Among 13 crystals that contain tantalum, which one has a density of 7.8 g/cm³, within 0.3 g/cm³? I find out with LAK calculations in VASP, one crystal at a time.

For each candidate I already have the mean atomic mass, shown in the table below.

| candidate | mean atomic mass (u) |
|---|---|
| TiTa2AlC2 (P6_3/mmc) | 76.80 |
| TaV2N3 (R32) | 54.14 |
| TiTaSiGe (Pm) | 82.38 |
| Ta2N (P-31m) | 125.30 |
| TaW (P4/nmm) | 182.39 |
| KTaS3 (cubic perovskite) | 63.25 |
| ZrTa2SiC4 (P3m1) | 66.16 |
| TaNbIn2O8 (P2) | 52.62 |
| TaNbAs2 (Imm2) | 105.92 |
| HfTaC2 (P-6m2) | 95.87 |
| Ta2VN3 (P-6) | 75.81 |
| TaPd (P4/nmm) | 143.69 |
| TaCu (CsCl type) | 122.25 |

In earlier results for crystals that contain tantalum, the mean atomic mass and the density mostly rise together: a higher mean atomic mass usually means a higher density. I let this guide the search.

I start with TaNbIn2O8. The calculation gives 7.0 g/cm³.

Too low. The next candidate should have a higher mean atomic mass, so I pick KTaS3 (63.25 u), which gives 4.5 g/cm³.

The rule of thumb fails for KTaS3, whose result moved away from the target. Clearly mean atomic mass does not decide everything. I continue. I need a higher value, so I go to a crystal with a higher mean atomic mass. For HfTaC2, with 95.87 u, I get 13.4 g/cm³.

The last two results, joined by a straight line, point to a mean atomic mass of about 75.35 u. I pick Ta2VN3, the nearest remaining candidate with 75.81 u, which gives 11.4 g/cm³.

Too high. The next candidate should have a lower mean atomic mass, so I pick ZrTa2SiC4 (66.16 u), which gives 7.9 g/cm³.

This is the crystal I was after, which ends the search.